Maximum zone-centre phonon frequency without LO shift target across crystals of four elements

This search looks for a crystal among 15 crystals of four elements whose maximum zone-centre phonon frequency without LO shift comes to 217.08 cm⁻¹, to within 20.00 cm⁻¹. Each is calculated in turn with PET-MAD-S 1.6 in UPET 0.3.1.

For each candidate, volume per atom is already known from earlier calculations:

```json
[
  {"candidate": "MgCdGe2O6", "structure": "R3", "volume per atom (Å³)": 10.473},
  {"candidate": "Al2InBAs4", "structure": "Pm", "volume per atom (Å³)": 21.532},
  {"candidate": "MgPb2TeSe2", "structure": "P-3m1", "volume per atom (Å³)": 28.126},
  {"candidate": "AlGaIn2Se4", "structure": "I-42m", "volume per atom (Å³)": 26.208},
  {"candidate": "AlGa4As4N", "structure": "R3m", "volume per atom (Å³)": 20.158},
  {"candidate": "Sc2AlInN4", "structure": "Pmmm", "volume per atom (Å³)": 10.937},
  {"candidate": "ZrSi3Ge2C2", "structure": "P3m1", "volume per atom (Å³)": 15.029},
  {"candidate": "Cs2PtH3F3", "structure": "Fmm2", "volume per atom (Å³)": 19.566},
  {"candidate": "Hf3Nb3CN5", "structure": "P2/m", "volume per atom (Å³)": 11.370},
  {"candidate": "Y2ScAlN4", "structure": "R3m", "volume per atom (Å³)": 12.213},
  {"candidate": "Zr6AlSiC4", "structure": "P-6m2", "volume per atom (Å³)": 15.651},
  {"candidate": "ScP2S4Cl", "structure": "P4/mmm", "volume per atom (Å³)": 23.136},
  {"candidate": "TiAlIrW", "structure": "F-43m", "volume per atom (Å³)": 14.876},
  {"candidate": "CsLiNb2Se6", "structure": "R32", "volume per atom (Å³)": 25.407},
  {"candidate": "Hg10TeSe8S", "structure": "Cm", "volume per atom (Å³)": 29.938}
]
```

Earlier results on crystals of four elements show a trend: where volume per atom is larger, maximum zone-centre phonon frequency without LO shift is mostly lower. Candidates are chosen with this in mind. First candidate: Hf3Nb3CN5. Maximum zone-centre phonon frequency without LO shift: 645.70 cm⁻¹. The result is above target, so Zr6AlSiC4, with a larger volume per atom of 15.651 Å³, is next. It gives 617.74 cm⁻¹. Result too high. Next candidate AlGa4As4N, volume per atom 20.158 Å³, larger than before. Result 593.57 cm⁻¹. This is too high, so a crystal with a larger volume per atom comes next: CsLiNb2Se6, whose volume per atom is 25.407 Å³. It gives 264.43 cm⁻¹. From a linear estimate, the target lies at a volume per atom of about 26.162 Å³. AlGaIn2Se4 has 26.208 Å³ and yields 380.44 cm⁻¹. AlGaIn2Se4 breaks the rule of thumb. Other factors besides volume per atom matter here. Result too high. Next candidate MgPb2TeSe2, volume per atom 28.126 Å³, larger than before. Result 218.69 cm⁻¹. This crystal is the one the search was looking for.